Which of 11 crystals that contain silicon has a formation energy of 0.29 eV/atom, within 0.04 eV/atom? To answer this, SevenNet-0 calculations are run in SevenNet 0.13.0 on one candidate after another. The following table collects the volume per atom of every candidate, taken from earlier calculations.

```
candidate              volume per atom (Å³)
SnSiO4 (Cmmm)                        10.236
Si3Ge5 (P3m1)                        22.289
Si2Sn (I4/mmm)                       20.523
HfNiSi (half-Heusler)                16.302
MnCo2Si (Heusler)                    11.156
W2MoSi5Ge (Cm)                       13.969
Zr3Ni2PdSi3 (P3m1)                   17.756
Si5Ge6Sn (Pmm2)                      22.899
Ni3PdSi8 (Cmmm)                      14.066
ZrTiSi2 (Pmc2_1)                     16.479
SiSn (P3m1)                          27.166
```

Earlier results for crystals that contain silicon indicate that a larger volume per atom mostly goes together with a higher formation energy. The choice of candidates was based on this.

The search begins with Ni3PdSi8, for which the calculation gives −0.34 eV/atom. The value falls short of the target, and the search therefore moves to a larger volume per atom. For Si2Sn, with a volume per atom of 20.523 Å³, the result is 0.31 eV/atom. With 0.31 eV/atom, Si2Sn meets the target of 0.29 eV/atom, and the search ends after two runs.